## Searching among films that contain nitrogen for a given minimum direct gap

We now seek, among 13 films that contain nitrogen, a crystal with a minimum direct gap of 0.517 eV, allowing 0.060 eV. The minimum direct gap is obtained with r2SCAN in the unnamed code for one candidate after another.

Earlier calculations give the mean nearest-neighbour distance of every candidate. These values are collected in the following table.

```
candidate       crystal structure    film  mean nearest-neighbour distance (Å)
Al3InN4(11-20)               P3m1   4.8 Å                                1.860
Ge3N4(0001)                P6_3/m   7.8 Å                                1.791
GaInSbN(11-20)                R3m   7.7 Å                                2.137
YSc2N3(110)                I4/mmm   6.9 Å                                2.218
YAlInN3(11-20)               P3m1   9.7 Å                                2.042
AlGaPN(11-20)                 R3m   8.6 Å                                1.937
LiSiNO(100)                Pca2_1  10.5 Å                                1.690
Y3AlN4(11-20)                R-3m   8.3 Å                                2.174
In6PN5(10-10)                P31m  10.9 Å                                2.151
AlIn2BN4(100)                 I-4  11.4 Å                                1.716
YInB2N4(010)                   Cm   7.2 Å                                1.648
MgSiN2(11-20)                P3m1  10.8 Å                                1.763
ScInN2(11-20)                P3m1   8.9 Å                                2.074
```

The choice is guided by what earlier results show for films that contain nitrogen: a larger mean nearest-neighbour distance usually comes with a smaller minimum direct gap.

1. For ScInN2(11-20), the first candidate, the calculation gives a minimum direct gap of 1.635 eV.
2. To bring the value down, we move to a larger mean nearest-neighbour distance and take YSc2N3(110), at 2.218 Å. The calculation gives 0.529 eV.

The result meets the target of 0.517 eV within the tolerance, and this crystal is the one sought.